To find an elastic constant C44 of 50 GPa, within 4 GPa, among 11 crystals of space group I-4m2 that contain tin, I ran PET-MAD-S 1.6 calculations in UPET for one candidate after another.

From earlier calculations, the mean nearest-neighbour distance is already available for all candidates:

```
candidate  mean nearest-neighbour distance (Å)
Si2GeSnC2                                2.066
Si3GeSn2                                 2.521
LaPdRuSn2                                2.797
Si9Sn                                    2.387
Sn4Pb                                    2.870
Ge4Sn                                    2.531
Si5Sn                                    2.408
Si4SnC5                                  1.927
Si3Ge5Sn2                                2.469
Sc2SnSe4                                 2.678
Si4Ge5Sn                                 2.434
```

The choice of the next candidate is guided by earlier results for crystals of space group I-4m2 that contain tin, in which a larger mean nearest-neighbour distance mostly coincided with a lower elastic constant C44. For the first candidate, Si2GeSnC2, the elastic constant C44 comes out as 117 GPa. The value is too high. Moving to a larger mean nearest-neighbour distance, the next candidate was Si3Ge5Sn2, with 2.469 Å, and it gave 43 GPa. Draw a straight line through the last two points. It reaches the target at a mean nearest-neighbour distance of roughly 2.431 Å. Si4Ge5Sn, at 2.434 Å, is the closest match left. It gives 51 GPa. This crystal is accordingly the one that was being looked for, and no further candidates need to be examined.